This example searches 12 crystals that contain lead for a minimum direct gap of 1.61 eV, within 0.10 eV. Using SIESTA 5.4.2 with PBEsol, we calculate the candidates one by one. These calculations start from structures that had been relaxed with r2SCAN, not with the method used for the values themselves. The mean atomic mass is already known for every candidate and is listed in the table below.

```
candidate,mean atomic mass (u)
Ba3Nb2PbO9 (P6_3/mmc),63.3
HgPb3Se4 (R-3m),142.3
Hg2Pb4SeS5 (P3m1),122.4
BaHf2PbO6 (P4/mmm),79.8
Zr3SnPb2O9 (P4/mmm),63.4
MgPbSeS (P-6m2),85.6
ZrHfPb2O6 (P4/mmm),78.0
Mg4PbTe4Se (R3m),89.4
Li2PbF6 (P321),37.2
TiAl2PbO6 (R32),40.5
ZnWPb2O6 (Fm-3m),76.0
SiGePbO6 (P2),44.9
```

The choice is guided by earlier results for crystals that contain lead. In these, a higher mean atomic mass mostly comes with a smaller minimum direct gap.

1. First we calculate Ba3Nb2PbO9 and obtain 2.90 eV.
2. Too high. Mg4PbTe4Se, with a higher mean atomic mass of 89.4 u, comes next. It yields 1.63 eV.

This crystal therefore meets the target, and the search stops after two runs.